**Adjusting shear strain between [110] and [001] to obtain a given minimum direct gap for GaAs (zinc blende)**

Using VASP with PBEsol, I determine at which shear strain between [110] and [001] the minimum direct gap of GaAs (zinc blende) is 0.311 eV, to within 0.009 eV. My calculations are restricted to the settings 0, +1.5, +3 and +4.5 %, so I cannot evaluate any value in between.

The first run, at 0 %, gives 0.428 eV. I began at the extreme setting of the range. That result was above the target, which leaves only the settings on one side. With +3 % I get 0.308 eV. With this the target is met, and I close the search after two runs. An interpolation between the runs puts exactly 0.311 eV at roughly +2.92 %.